The aim is to find the biaxial strain in the (0001) plane at which AuGe2SbTe5 (P3m1) attains a volume per atom of 27.264 Å³ (tolerance 0.040 Å³). Calculations with rev-vdW-DF2 in Quantum ESPRESSO are used to answer this. Calculations are available only at the following settings: -2, -1, 0, +1 and +2 %.

The first run, at 0 %, gives 27.558 Å³. At this stage the result is too high. It is known that stretching a crystal usually gives it more volume. The search therefore moves to -2 %, where the value is 27.242 Å³.

This meets the target within the tolerance. The search concludes after two runs. An interpolation between the runs places the exact value of 27.264 Å³ at approximately -1.86 %.